# A worked search: minimum direct gap across crystals with the rock-salt structure

Among 11 crystals with the rock-salt structure, we look for a minimum direct gap of 2.496 eV. Anything within 0.100 eV will do. The minimum direct gap comes from WC calculations in FLEUR, done for one candidate after another. All structures had already been relaxed with PBE. The calculations here used those structures.

To guide the choice, we use the mean atomic mass. It is known for all candidates, as listed below.

```
candidate  mean atomic mass (u)
TlCl                        120
TlF                         112
TlI                         166
BaO                          77
GaN                          42
NaCl                         29
AgBr                         94
CaO                          28
CaS                          36
LiH                           4
AlN                          20
```

For crystals with the rock-salt structure, past results show a trend. When the mean atomic mass is higher, the minimum direct gap is mostly smaller. We let this guide the search. Our first calculation is for NaCl. It gives 4.910 eV. Too high, so the next pick has a higher mean atomic mass. That is TlCl, at 120 u, and it comes out at 2.434 eV. So this is the crystal that matches the target of 2.496 eV. The search ends.